### Hf3SeS5 (single layer): biaxial strain in its plane needed for a given minimum direct gap

Target: a minimum direct gap of 1.626 eV (within 0.007 eV) for Hf3SeS5 (single layer). The biaxial strain in its plane is varied and each setting is calculated with PBEsol in GPAW 26.7.0. The answer is limited to the computed settings, which are -0.75, 0, +0.75 and +1.5 %.

At +1.5 %, the starting point, the result is 1.698 eV. A value above the target at the end of the range leaves only one direction open. The run with 0 % comes next and gives 1.644 eV. By linear estimate from the last two runs, the target lies near -0.50 %. The run at -0.75 %, the closest setting available, gives 1.610 eV. The target of 1.626 eV lies between the results for -0.75 % and 0 %, which are neighbouring settings, but neither result is within the tolerance. The closest is -0.75 %, with 1.610 eV. A straight line between the two results reaches the target at about -0.40 %.